This entry determines, by calculations with LDA in GPAW 26.7.0, the biaxial strain in the (0001) plane that brings the band gap of SiO2 (P3_221) to 5.626 eV within 0.010 eV. Before these calculations, the structures were relaxed with r2SCAN. Results can be obtained at -2, -1, 0, +1 and +2 % and at no other setting.

The initial run is made at 0 % and gives 5.749 eV. Since the result is too high and its trend with the setting is not yet known, a further run follows at +1 %, with 5.688 eV.

From the last two runs, a linear estimate puts the target at about +2.0 %. At +2 %, the nearest setting to this, the result is 5.626 eV. This falls within the tolerance of the target, so the search ends.